We want to find, among 10 crystals that contain hafnium, one whose elastic constant C11 is 329 GPa to within 20 GPa. Each candidate is calculated in turn with PBEsol in the unnamed code. Earlier calculations give the volume per atom for every candidate, as listed in the following table.

\begin{tabular}{lrr}
\hline
candidate & structure & volume per atom (Å³) \\
\hline
Hf2C & CdI2 type & 16.074 \\
ZrHf2NbN4 & P4/mmm & 11.286 \\
ZrHfNb2N4 & I-4m2 & 11.038 \\
ZrHf3N4 & P4/mmm & 11.501 \\
ZrHfN2 & P4/mmm & 11.599 \\
HfSnS4 & I-4 & 27.844 \\
HfTi3CN3 & Pm-3m & 10.041 \\
HfWSi & P3m1 & 17.387 \\
Hf3CdN4 & Pm-3m & 11.765 \\
HfTa2C3 & I4/mmm & 11.310 \\
\hline
\end{tabular}

Since earlier results for crystals that contain hafnium show that a larger volume per atom mostly goes with a lower elastic constant C11, this trend serves as a guide in the search. The search opens with ZrHfN2, whose elastic constant C11 is 488 GPa. The value lies above the target, so the next candidate should have a larger volume per atom. We choose Hf2C (16.074 Å³) and obtain 324 GPa. The result agrees with 329 GPa within the tolerance, so this is the crystal that was sought.